# The minimum direct gap of crystals that contain tin: selecting a candidate with a desired value

The aim here is to identify, among 11 crystals that contain tin, a crystal whose minimum direct gap equals 0.335 eV within 0.070 eV. Candidates are calculated one after another with rVV10 in Quantum ESPRESSO 7.5.

Earlier calculations provide the volume per atom for every candidate, as given in the following table.

```json
[
  {"candidate": "SnPb3Te2Se2", "structure": "Pm", "volume per atom (Å³)": 33.1},
  {"candidate": "SnAs2H22C16Br6F2", "structure": "P-1", "volume per atom (Å³)": 13.5},
  {"candidate": "SnBiSbTe4", "structure": "R3m", "volume per atom (Å³)": 34.7},
  {"candidate": "SnS2", "structure": "CdI2 type", "volume per atom (Å³)": 23.4},
  {"candidate": "Ge3SnTe2Se2", "structure": "Pm", "volume per atom (Å³)": 28.4},
  {"candidate": "SnH22C16Br6N2F2", "structure": "P-1", "volume per atom (Å³)": 12.2},
  {"candidate": "HfSnO4", "structure": "Cmmm", "volume per atom (Å³)": 12.9},
  {"candidate": "SnS2", "structure": "P6_3mc", "volume per atom (Å³)": 23.6},
  {"candidate": "GeSnO4", "structure": "Cmmm", "volume per atom (Å³)": 11.3},
  {"candidate": "Sn2SeS3", "structure": "P3m1", "volume per atom (Å³)": 24.2},
  {"candidate": "SnO", "structure": "P4/nmm", "volume per atom (Å³)": 18.5}
]
```

Earlier results for crystals that contain tin show that those with a larger volume per atom mostly have a smaller minimum direct gap, and this guides the choice of candidates.

The search begins with SnAs2H22C16Br6F2, whose minimum direct gap is calculated to be 1.562 eV. Being too high, this value points to a crystal with a larger volume per atom. SnPb3Te2Se2, with 33.1 Å³, is calculated next and gives 0.298 eV. This crystal is therefore the one sought, and the search ends.